Target: basal-plane product of resistivity and mean free path of 6.879 ×10⁻¹⁶ Ω m² for Co (hcp), within 0.010 ×10⁻¹⁶ Ω m². Setting to vary: pressure. Calculations with PBEsol in VASP. The available settings are 0, 2.5, 5, 7.5 and 10 GPa. Nothing in between can be run.

First calculation at 0 GPa gives 7.053 ×10⁻¹⁶ Ω m².

The value from the first run was too high. That run was already at an end of the available settings. So the search moves to the one side left. Next is 5 GPa, with 6.951 ×10⁻¹⁶ Ω m².

A line through the last two points hits the target near 8.5 GPa. Closest option is 7.5 GPa. Got 6.881 ×10⁻¹⁶ Ω m².

That is within the tolerance. We stop here.